What pressure gives ZrHfBr3Cl3 (P31m) the density we want?

The aim is to find the pressure that gives ZrHfBr3Cl3 (P31m) a density of 4.742 g/cm³, within 0.020 g/cm³. This is worked out with a series of calculations using PBE+D3(BJ) in VASP. Results can be obtained for 0, 0.5, 1, 1.5 and 2 GPa and nothing in between.

The first run, at 0 GPa, gives 4.471 g/cm³. Physics gives a clear hint here, since pressure raises the density. As the value so far is too low, the next step is 0.5 GPa, which yields 4.629 g/cm³. The linear estimate from the last two runs is about 0.86 GPa. The nearest setting to that is 1 GPa, and the run there gives 4.756 g/cm³. This meets the target of 4.742 g/cm³ within the tolerance, so no further runs are needed. In all, the search took three runs.